Searching among crystals of space group F-43m for a prescribed longitudinal speed of sound

Among 11 crystals of space group F-43m, we look for one whose longitudinal speed of sound comes to 3.0 km/s within 0.3 km/s, calculating the longitudinal speed of sound with PBEsol in Quantum ESPRESSO 7.5 for one candidate after another.

For each of the candidates, the volume per atom has been determined in previous calculations. The values are as follows.

\begin{tabular}{lr}
\hline
candidate & volume per atom (Å³) \\
\hline
Li2CuPb & 16.025 \\
Li2AlAg & 15.088 \\
ZrSi4GeN8 & 9.428 \\
LiZrAlPd & 15.603 \\
TlAgGeF6 & 16.849 \\
CsRbPtI6 & 38.977 \\
Li2CuGe & 12.725 \\
Li2CuSn & 14.969 \\
CsKPdF6 & 18.171 \\
ZnAl4CdO8 & 10.053 \\
SiCO4 & 13.386 \\
\hline
\end{tabular}

Earlier results for crystals of space group F-43m show that those with a larger volume per atom mostly have a lower longitudinal speed of sound. This guides the choice among the candidates.

The search starts with CsRbPtI6, and the result is 1.9 km/s. Being too low, this points towards a smaller volume per atom. The candidate CsKPdF6, with a volume per atom of 18.171 Å³, gives 2.6 km/s. Since the result falls short of the target, we turn to a smaller volume per atom and take TlAgGeF6, with 16.849 Å³, which gives 3.2 km/s. This meets the target 3.0 km/s within the tolerance, and the search among the crystals concludes after three runs.